The 11 films with (11-20) faces are searched for an ionisation energy of 5.260 eV, within 0.070 eV, by calculating one candidate at a time with LDA in VASP 6.6.1.

For each candidate, the band gap from earlier calculations is as follows.

| candidate | crystal structure | film | band gap (eV) |
|---|---|---|---|
| ZnTe(11-20) | wurtzite | 6.4 Å | 1.82 |
| RbLaF4(11-20) | R-3m | 6.2 Å | 5.73 |
| InAlN2(11-20) | P3m1 | 8.2 Å | 1.05 |
| MgHgS2(11-20) | R3m | 4.1 Å | 2.49 |
| AlB3As2P2(11-20) | R3m | 3.4 Å | 1.34 |
| Sr2CaF6(11-20) | P-3m1 | 7.9 Å | 5.81 |
| Hg2TeS(11-20) | R3m | 8.7 Å | 0.61 |
| SnPbTe2(11-20) | R-3m | 4.5 Å | 0.72 |
| CdHgSeS(11-20) | R3m | 4.2 Å | 1.45 |
| Li2ZrMoO6(11-20) | R-3 | 7.6 Å | 1.96 |
| GaAgO2(11-20) | P3m1 | 6.2 Å | 0.85 |

The choice is guided by earlier results for films with (11-20) faces: where the band gap is larger, the ionisation energy is mostly higher as well.

The search starts with Li2ZrMoO6(11-20), whose ionisation energy comes out as 7.030 eV. Since the value is too high, the search moves to a smaller band gap: Hg2TeS(11-20) (0.61 eV), giving 5.283 eV. The target of 5.260 eV is met by Hg2TeS(11-20), with 5.283 eV, after two runs.